Crystals of space group F-43m: looking for a given mean nearest-neighbour distance

Out of 14 crystals of space group F-43m, we want one whose mean nearest-neighbour distance comes to 2.0394 Å, with a tolerance of 0.0400 Å. The mean nearest-neighbour distance is computed with PBE in VASP 6.6.1, one candidate after another. The table below lists the mean atomic mass of each candidate, which is already known.

| candidate | mean atomic mass (u) |
|---|---|
| SrCaTiFeO6 | 32.74 |
| CaGa5 | 64.78 |
| BaSrLiReO6 | 51.41 |
| SrCrPbBiSe6 | 102.96 |
| AuPdPtSn | 154.30 |
| ZnFe5O8 | 33.76 |
| K2ZrZnS4 | 45.38 |
| FeCoNi2 | 58.04 |
| RbIO4 | 46.06 |
| CoNi2Ru | 69.35 |
| MgHfTlAg | 128.76 |
| MgGa4CdO8 | 38.83 |
| GaMo4Se8 | 83.48 |
| Ti5SiN8 | 27.11 |

Earlier results for crystals of space group F-43m show that those with a higher mean atomic mass mostly have a larger mean nearest-neighbour distance. We use this to guide the choice.

We start with CoNi2Ru, which gives 2.4955 Å.

We are above the target. The next crystal, Ti5SiN8, has a lower mean atomic mass (27.11 u) and gives 1.9148 Å.

A linear estimate from the last two results points to a mean atomic mass of roughly 36.17 u. The closest candidate left is ZnFe5O8, at 33.76 u, which gives 1.9636 Å.

To bring the result up, we choose MgGa4CdO8, whose mean atomic mass of 38.83 u is higher. Its result is 2.0324 Å.

That matches the target within the tolerance, and the search ends with this crystal.